The task here is to find the share of Te replaced by S at which the bulk modulus of YTlTe2 (R-3m) comes to 41.49 GPa, within 0.80 GPa. We answer it by calculation with PBEsol in VASP 6.6.1. For this question the available settings are 0, 25, 50, 75 and 100 %, and the answer must be drawn from among them.

The first run, at 25 %, gives 36.28 GPa. Since the value is too low and a single run gives no direction, a further run follows at 0 %. It gives 35.83 GPa.

The result moved away from the target, so the next run lies on the opposite side, at 75 %. It gives 43.86 GPa. A linear estimate from the last two runs places the target near 53 %. We take the nearest available setting, 50 %, and obtain 41.06 GPa. This lies within the tolerance of the target, so the search ends after four runs.